Which of 15 crystals of space group Cmmm reaches a density of 6.26 g/cm³, within 0.40 g/cm³, is settled by calculation. With optB88-vdW in CP2K, the candidates are treated one at a time. The following table lists the known mean atomic mass of every candidate.

| candidate | mean atomic mass (u) |
|---|---|
| Al4CuRu | 45.42 |
| W2O5 | 63.95 |
| TiSi | 37.98 |
| NbSi | 60.50 |
| Zr3HfC2N2 | 63.02 |
| W2SiGe | 117.10 |
| AgW | 145.86 |
| HfSi | 103.29 |
| TaSi | 104.52 |
| TiCl2F2 | 31.35 |
| AuBiF4 | 80.32 |
| Ta2O5 | 63.13 |
| TiGeO4 | 30.75 |
| TiBr2F2 | 49.13 |
| NbSbF8 | 36.67 |

The choice is guided by what earlier results show for crystals of space group Cmmm: a higher mean atomic mass usually comes with a higher density. Starting with TiGeO4, we find a density of 4.97 g/cm³. Since the value is too low, the next candidate is TiBr2F2, with a higher mean atomic mass of 49.13 u. Its result is 3.32 g/cm³. With TiBr2F2 the value moved the wrong way. The mean atomic mass guides the search, but it does not decide everything, and we carry on. To bring the value up, we move to a higher mean atomic mass and take AuBiF4, at 80.32 u. The calculation gives 6.93 g/cm³. A linear estimate from the last two results places the target near a mean atomic mass of 74.53 u. The closest candidate left is W2O5, with 63.95 u. It yields 8.22 g/cm³. Contrary to the rule of thumb, W2O5 lies further from the target. Evidently the mean atomic mass is not the whole story, and we continue. Since the value is too high, the next candidate is NbSi, with a lower mean atomic mass of 60.50 u. Its result is 6.21 g/cm³. The result meets the target of 6.26 g/cm³ within the tolerance, and this crystal is the one sought.